Using PET-OMat-S in UPET 0.3.1, we look for the biaxial strain in the (001) plane that brings the density of Co2Ni2Si3Ge (Pm) to 6.660 g/cm³, within 0.005 g/cm³. Now, runs can be done at -1.5, -1, -0.5 and 0 %, but not at any other setting.

We start at 0 %, which gives 6.590 g/cm³. What we have so far is too low. Physics helps here: stretching a crystal usually lowers its density. Following that, the next setting is -0.5 %, and it gives 6.623 g/cm³. Drawing a straight line through the last two points puts the target near -1.06 %, so we go to -1 %, the closest available setting, and get 6.657 g/cm³. This lands close enough to 6.660 g/cm³, so we are done after three runs.